To find which of 11 crystals of space group Fm-3m reaches a shear modulus of 55.7 GPa within 4.0 GPa, candidates are calculated in turn with PET-OMAD-S in UPET. The table below gives the mean nearest-neighbour distance of each candidate, taken from earlier calculations.

| candidate | mean nearest-neighbour distance (Å) |
|---|---|
| BaSrPb6 | 3.5315 |
| CuW2O6 | 2.0043 |
| Na3Li | 3.4696 |
| Na3Sb | 3.2265 |
| LiAg7 | 2.8482 |
| K2TaVO6 | 2.0699 |
| Ba3Sr | 4.1801 |
| Ba2ZnTeO6 | 2.1856 |
| Li3Pb | 2.8642 |
| K2MgZnF6 | 2.1651 |
| Ba3Li | 3.9545 |

Earlier results for crystals of space group Fm-3m show that those with a larger mean nearest-neighbour distance mostly have a lower shear modulus. This trend guides the choice of the next candidate.

For Na3Sb, the first candidate, the result is 10.9 GPa.

The result lies below the target, so the next choice is Ba2ZnTeO6, with a smaller mean nearest-neighbour distance of 2.1856 Å. This gives 62.9 GPa.

Since the last result is too high, LiAg7 is chosen next for its larger mean nearest-neighbour distance of 2.8482 Å. The calculation gives 36.5 GPa.

After three runs, the search ends without a match. The results so far, taken together with the rule that guided the search, indicate that the wanted crystal should have a mean nearest-neighbour distance between 2.1856 Å and 2.8482 Å. None of the untried candidates falls in that range, however. The closest result was that of Ba2ZnTeO6, at 62.9 GPa.